For GaIn5Se6 (single layer), we look for the biaxial strain in its plane at which the film height equals 5.33 Å within 0.01 Å. Each run uses PBEsol in GPAW 26.7.0. The setting must come from the list 0, +1, +2 and +3 %, as these are the only values at which a run is possible.

The first run, at +3 %, gives 5.28 Å. An extreme setting starts the search, and its result falls short of the target. This leaves candidates on one side only. Among them, +2 % comes next and gives 5.33 Å. The value falls within the tolerance, which concludes the search.